Worked example: searching crystals that contain barium for a target formation energy

Here is a search problem. Which of these 16 crystals that contain barium has a formation energy of -1.432 eV/atom to within 0.100 eV/atom? We answer it with VASP 6.6.1 at the PBE level, one candidate after another.

The table below gives the mean atomic mass of each candidate, which is known beforehand.

| candidate | structure | mean atomic mass (u) |
|---|---|---|
| BaCaF4 | R-3m | 42.23 |
| BaSnSO6 | F-43m | 42.68 |
| Ba2SrTi3O9 | P4mm | 43.32 |
| BaGeSO2 | P4/mmm | 54.80 |
| BaMnCu9P4 | C2/m | 59.21 |
| Ba2Ge | Pnma | 115.76 |
| Ba3MgNb2O9 | P-3m1 | 51.07 |
| BaCaHf2O6 | P4/mmm | 63.04 |
| BaZr3O6 | P4/mmm | 50.70 |
| BaFe3Pb6 | Cmcm | 154.81 |
| BaNaZrBiO6 | P4/nmm | 55.65 |
| BaSrMg4As4 | P-3m1 | 62.19 |
| BaSrNb2O6 | Fm-3m | 50.68 |
| BaNi2SiGe | I4mm | 71.09 |
| CsBaI3 | cubic perovskite | 130.19 |
| BaMgCl2F2 | Cm | 45.09 |

This trend holds for crystals that contain barium in earlier results: a higher mean atomic mass mostly comes with a higher formation energy. It helps us decide which candidate to try. As a first try we take Ba2SrTi3O9. The calculated formation energy is -3.116 eV/atom. Since the result is too low, BaNi2SiGe comes next. Its mean atomic mass of 71.09 u is higher. The calculation gives -0.475 eV/atom. Drawing a straight line through the last two points, we expect the target near a mean atomic mass of 61.03 u. The closest candidate left is BaSrMg4As4, at 62.19 u. Its result is -0.956 eV/atom. From the last two results, a straight line points to a mean atomic mass of about 53.38 u. Among those left, BaGeSO2 is closest with 54.80 u. The calculation gives -1.383 eV/atom. This crystal meets the target, and we have found it after four runs.